CdPbSe2 (P6_3mc): strain along [11-20] under uniaxial stress required for a given volume per atom

Task: find the strain along [11-20] under uniaxial stress that brings the volume per atom of CdPbSe2 (P6_3mc) to 28.988 Å³ (tolerance 0.030 Å³). Method: PET-OMAD-S, program: UPET. Runs can be carried out at -4.5, -3, -1.5 and 0 % and at no other setting.

First run: 0 %, result 29.525 Å³.

The value so far is too high. Since stretching a crystal usually gives it more volume, the next run uses −3 %. It gives 29.199 Å³.

The linear estimate from the last two runs is about −4.9 %. The next run is at the nearest setting, −4.5 %, and gives 29.005 Å³.

The tolerance is met, so no further run is needed.